The question addressed is which share of Si replaced by Ge brings the density of CdSiAsP (Cc) to 5.062 g/cm³, within 0.030 g/cm³. Answers are obtained from HSE06 calculations carried out in VASP 6.6.1. Within this study, a crystal can be evaluated at 0, 25, 50, 75 and 100 % only.

The search begins at 25 %, where the result is 4.678 g/cm³. The result lies below the target. To establish which way to proceed, the calculation is repeated at 0 %, with the result 4.538 g/cm³. A linear estimate from the last two runs places the target near 94 %. The closest setting available is 100 %, which yields 5.066 g/cm³. The result lies within the tolerance, so the search is concluded.

All runs of this study are tabulated below in the order of their execution.

```json
[
  {"share replaced (%)": 25, "density (g/cm³)": 4.678},
  {"share replaced (%)": 0, "density (g/cm³)": 4.538},
  {"share replaced (%)": 100, "density (g/cm³)": 5.066}
]
```